Which thickness of a film with (100) faces gives SnO2 (rutile) a mean nearest-neighbour distance of 2.059 Å, within 0.001 Å? Runs with PET-OMat-S in UPET 0.3.1 are carried out until this is settled. Each run must use one of the following settings: 4.8, 7.2, 9.5 and 11.9 Å.

A first calculation is made at 11.9 Å. The result is 2.065 Å. An initial value above the target, obtained at the limit of the range, left settings on only one side to try. Next was 9.5 Å: 2.059 Å. With this value the target of 2.059 Å is met within the tolerance, and the search is finished.